The problem is to find the biaxial strain in the (0001) plane at which the Fermi velocity of Ag (hcp) reaches 14.38 ×10⁵ m/s, within 0.03 ×10⁵ m/s. Calculations with r2SCAN in VASP 6.6.1 are used to answer it. The search is restricted to the settings at which runs can be performed, namely -3.6, -2.4, -1.2 and 0 %.

Starting at -1.2 %, we obtain 14.15 ×10⁵ m/s. Because the value is too low and its dependence on the setting is not yet known, a second run follows at 0 %. It gives 13.94 ×10⁵ m/s. A straight line through the last two runs reaches the target at about -2.5 %. The nearest available setting is -2.4 %, which gives 14.39 ×10⁵ m/s. The result is within the tolerance, so the target of 14.38 ×10⁵ m/s is met and no further runs are needed.